**Finding the thickness of a hydrogen-capped film with (100) faces that gives SiGe (Pmma) the band gap we want**

Suppose we want the band gap of SiGe (Pmma) to be 2.119 eV, give or take 0.050 eV. What thickness of a hydrogen-capped film with (100) faces is needed? Calculations with PBE, using GPAW, will tell us. Only the following settings are available for the runs: 4, 5.9, 7.9 and 9.9 Å.

At 5.9 Å, the first run comes out at 1.567 eV. This is below the target. To see which way to move, we need a second run, so we try 4 Å and get 2.132 eV. That is close enough to the target of 2.119 eV, and we can stop.